Finding the biaxial strain in the (111) plane that gives MgAg (CsCl type) a chosen in-plane stress

The aim is an in-plane stress of 1.40 GPa for MgAg (CsCl type), within 0.30 GPa, and the setting to vary is the biaxial strain in the (111) plane. Each run is a vdW-DF-C09 calculation in SIESTA 5.4.2. The runs I have available cover -1.5, -0.75, +0.75 and +1.5 % and nothing in between.

Starting at -1.5 %, I find -2.91 GPa. I have a value that is too low. Because more stretching needs more tensile stress, the next setting to try is +0.75 %, and it yields 1.37 GPa. That meets the target 1.40 GPa within the tolerance, and I stop.